The aim of this search is the biaxial strain in the (001) plane that brings the strain normal to the plane of Ba2Sr2RuMoO8 (Amm2) to -1.284 % within 0.100 %. All runs use PBE in the unnamed code. I have set up calculations at -2, -1, +1 and +2 % only. Settings between these values are not possible.

At -1 % I get 0.686 %.

The value so far was too high. Since a crystal that is stretched in a plane usually gets thinner across it, I moved to +2 %, on the side this points to, and obtained -1.300 %.

This is within the tolerance, so I stopped the search after two runs.

To reach exactly -1.284 %, the interpolated setting would be about +1.98 %.